### Search over biaxial strain in the (001) plane for a prescribed mean nearest-neighbour distance of SrVO3 (cubic perovskite)

This section describes a search for the biaxial strain in the (001) plane at which the calculated mean nearest-neighbour distance of SrVO3 (cubic perovskite) equals 2.0765 Å within 0.0007 Å. All runs used r2SCAN+rVV10 as implemented in the unnamed plane-wave code. Runs are available at -1, -0.5, 0, +0.5 and +1 % and at no other settings.

We began at 0 %, which yields 2.0737 Å. Given that stretching a crystal usually moves its atoms apart, and that the value found so far is too low, the search continues at +0.5 %. The result there is 2.0745 Å. The previous step fell short of the target while moving the right way. The next setting, +1 %, gives 2.0762 Å. This meets the target within the tolerance, and the search is therefore complete.

The following table gives every run mentioned above, in the sequence in which the runs were carried out.

| strain (%) | mean nearest-neighbour distance (Å) |
|---|---|
| 0 | 2.0737 |
| 0.5 | 2.0745 |
| 1 | 2.0762 |